You wanted to know what strain along [1-100] under uniaxial stress brings the volume per atom of MgZn4SeS4 (R3m) to 19.966 Å³, give or take 0.010 Å³. I ran LDA calculations in VASP to find out. The set-up only allows runs at -0.75, 0, +0.75 and +1.5 %, so I can't check any intermediate values.

To begin with I did a run at 0 % and got 19.883 Å³. Because stretching a crystal usually gives it more volume, a value that is too low tells you which side of the range to search. I therefore went to +0.75 % and got 19.939 Å³.

Since the value moved towards the target without reaching it, I carried on in the same direction to +1.5 %, which gave 19.995 Å³. None of the available settings gets within the tolerance. The target of 19.966 Å³ sits between the results for +0.75 % and +1.5 %, adjacent settings, and the better of them is +0.75 % with 19.939 Å³. A linear interpolation suggests the target would be reached at about +1.11 %.